Which share of C replaced by Ge gives SnC (zinc blende) a volume per atom of 19.43 Å³ within 0.70 Å³? Calculations with PBE in GPAW answer this. The accessible settings are limited to 0, 25, 50, 75 and 100 %.

Starting from 100 % gives 29.87 Å³. Too high a value from the first run, made at the outermost setting, leaves one side to search. Running 50 % next yields 22.49 Å³.

A straight line through the last two runs reaches the target at about 29 %. The nearest available setting is 25 %, which gives 19.32 Å³. With the result this close to 19.43 Å³, within the tolerance, no further runs are needed. The search took three runs.